Find one of 11 crystals that contain barium whose maximum zone-centre phonon frequency without LO shift is 862 cm⁻¹, within 20 cm⁻¹. You compute the candidates one after another using PBE in VASP. Earlier calculations give the volume per atom for every candidate. We collect these values in the following table.

| candidate | volume per atom (Å³) |
|---|---|
| Ba2SnPbO6 (Fm-3m) | 15.499 |
| BaS2 (I4/mmm) | 30.651 |
| Ba4PdO6 (R-3c) | 17.770 |
| BaSe (rock salt) | 37.342 |
| BaSrSO (R3m) | 24.871 |
| Ba3CaH8 (Pm-3m) | 18.972 |
| BaZn4Si3 (P4/mmm) | 19.370 |
| BaHfAl2O6 (P4/mmm) | 10.653 |
| BaHCl (P4/nmm) | 23.590 |
| BaHf2PbO6 (P4/mmm) | 14.576 |
| Ba2ZrPbO6 (Fm-3m) | 15.747 |

Earlier results for crystals that contain barium show that a larger volume per atom mostly goes with a lower maximum zone-centre phonon frequency without LO shift. We use this to choose the next candidate.

The search begins with BaSe. The calculation yields a maximum zone-centre phonon frequency without LO shift of 100 cm⁻¹. Too low, so you choose Ba2ZrPbO6, whose volume per atom is smaller at 15.747 Å³. The calculation gives 707 cm⁻¹. To raise the value, you take BaHfAl2O6, with a smaller volume per atom (10.653 Å³), and obtain 857 cm⁻¹. That matches the target of 862 cm⁻¹, and the search ends after three runs.